We look for a crystal with a defect formation energy of 1.55 eV within 0.10 eV among 11 aluminium vacancies. Each candidate gets its own PBE calculation in VASP.

Earlier calculations give the maximum shift of a host atom of each candidate, as the following table lists.

| candidate | crystal structure | defect | max. shift of a host atom (Å) |
|---|---|---|---|
| Al2CuRh | P4/mmm | Al vacancy, cell of 31 atoms | 0.16 |
| Al5W | P6_322 | Al vacancy (site 2 of 3), cell of 35 atoms | 0.15 |
| Al4SbAsP2 | P-42m | Al vacancy, cell of 31 atoms | 0.74 |
| Zn2Al3InO8 | Cm | Al vacancy (site 1 of 3), cell of 27 atoms | 0.42 |
| NbAl6Mo | P4/mmm | Al vacancy (next to 8 Al and 4 Nb), cell of 31 atoms | 0.09 |
| AlInAsP | R3m | Al vacancy, cell of 27 atoms | 0.61 |
| Al | fcc | Al vacancy, cell of 26 atoms | 0.04 |
| Al2InAs2P | Imm2 | Al vacancy (next to 2 As and 2 P), cell of 29 atoms | 0.12 |
| Al3CoNi2 | Cmmm | Al vacancy (next to 2 Co and 6 Ni), cell of 23 atoms | 0.04 |
| TiTaAl4 | Amm2 | Al vacancy (site 2 of 4), cell of 35 atoms | 0.11 |
| Al2PtIr | P4/mmm | Al vacancy, cell of 31 atoms | 0.13 |

Among aluminium vacancies, a larger maximum shift of a host atom mostly goes with a higher defect formation energy, according to earlier results. This guides our choice of candidates.

The first candidate is the Al vacancy in Al2PtIr, and its defect formation energy comes out as 1.76 eV. Too high, so we turn to a smaller maximum shift of a host atom and pick the Al vacancy in TiTaAl4 (0.11 Å). The result is 1.58 eV. This meets the target 1.55 eV, so this crystal is the one we look for. The search ends after two runs.